The aim here is to find the strain along [11-20] under uniaxial stress at which MgTiO3 (R-3) attains a minimum direct gap of 3.549 eV, to within 0.005 eV. The answer comes from calculations with PBE, run in SIESTA 5.4.2. The geometries were not optimised in these calculations but taken from an earlier relaxation with PBEsol. Calculations are available only at the following settings: -3, -2, -1 and 0 %.

A first calculation at 0 % yields 3.642 eV. Since the first run already used an extreme setting and its result came out too high, there was no choice about the direction of the next step. That step was -2 %, with a result of 3.584 eV.

Drawing a straight line through the last two points places the target near -3.2 %. The run is made at -3 %, the nearest possible setting, and returns 3.549 eV. This meets the target within the tolerance, and three runs were needed in all.